The question is which of 12 crystals of space group F-43m that contain fluorine has a density of 3.7 g/cm³, within 0.1 g/cm³. We calculate the density with r2SCAN in VASP, one candidate at a time.

The table gives the mean atomic mass for each candidate, which we have already.

```
candidate   mean atomic mass (u)
NaVAgF6                       33
KNaNiF6                       26
MgSc2N2F2                     26
MgAl2N2F2                     21
CsRbAgBiF6                    65
KAgSnF6                       42
CsRbKCrF6                     42
KAgGeF6                       37
MgIn2N2F2                     46
VInAgF6                       43
VTlAgF6                       53
MgGa2N2F2                     33
```

Earlier results for crystals of space group F-43m that contain fluorine show that those with a higher mean atomic mass mostly have a higher density. That gives us a way to choose the next candidate.

For the first run we take CsRbAgBiF6 and get 5.4 g/cm³.

Since that's too high, we look for a lower mean atomic mass. For KAgGeF6 the mean atomic mass is 37 u, and the result is 3.7 g/cm³.

So this crystal is the match, and the search ends after two runs.